The search concerns 12 crystals of two elements, of which one with a band gap of 2.13 eV (within 0.20 eV) is wanted. Each band gap is calculated separately with HSE03 in the unnamed code. The geometries were taken from an earlier relaxation with PBEsol.

The mean atomic mass of each candidate is already known and is listed below.

```
candidate	mean atomic mass (u)
BN (wurtzite)	12
TiO2 (P3_121)	27
ZnO (wurtzite)	41
MgO (wurtzite)	20
ZrO2 (P2_1/c)	41
FeSe2 (Pnnm)	71
GaN (wurtzite)	42
AlN (wurtzite)	20
InN (wurtzite)	64
GaP (wurtzite)	50
CO2 (P6_222)	15
MnSe2 (Pa-3)	71
```

Earlier results for crystals of two elements indicate that a higher mean atomic mass mostly comes with a smaller band gap, and the candidates are chosen with this in mind.

As the first candidate, MnSe2 is calculated, and its band gap comes out as 0.00 eV. This is too low, so a crystal with a lower mean atomic mass is taken next: GaN, with 42 u. It gives 2.99 eV. The last two results, joined by a straight line, suggest a mean atomic mass of about 50 u. Among those left, GaP (50 u) is closest, and it gives 2.03 eV. This crystal is therefore the one sought, and the search is ended.